Goal: the biaxial strain in its plane that brings the band gap of CdPb3O4 (single layer) to 2.52 eV, within 0.01 eV. Each run is a calculation with HSE06@PBE in GPAW. All structures had first been relaxed using rev-vdW-DF2. The calculations can be set up at 0, +0.8, +1.6 and +2.4 %, and at no other settings.

I start at 0 %, which gives 2.70 eV.

The starting point was the extreme setting, and the value it produced was too high. Because no setting lies further out, the remaining candidates are all on one side. Running +0.8 % gives 2.66 eV.

Still short of the target in the same direction. The run at +1.6 % gives 2.59 eV.

Linearly, the last two runs point to about +2.40 %. The run at +2.4 %, as close as the settings allow, gives 2.52 eV.

That meets the target: at +2.4 % the value is 2.52 eV, close enough to 2.52 eV. The search took four runs.